We searched for the thickness of a film with (10-10) faces that brings the mean nearest-neighbour distance of MoC (NiAs type) to 2.1615 Å within 0.0030 Å, calculating each setting with SevenNet-0 in SevenNet. The available runs are restricted to 5, 7.6, 10.1 and 12.6 Å, and intermediate settings were not computed.

At 10.1 Å, the starting point, the result is 2.1531 Å. That falls short of the target. To learn which way to move, we ran a second calculation at 7.6 Å, with a result of 2.1475 Å. Moving the wrong way, the result called for a run on the other side, at 12.6 Å, which yields 2.1627 Å. This is within the tolerance, which ends the search after three runs.

A complete list of these runs, in the order in which they were made, is given in the table that follows.

```
thickness (Å)  mean nearest-neighbour distance (Å)
10.1                                        2.1531
7.6                                         2.1475
12.6                                        2.1627
```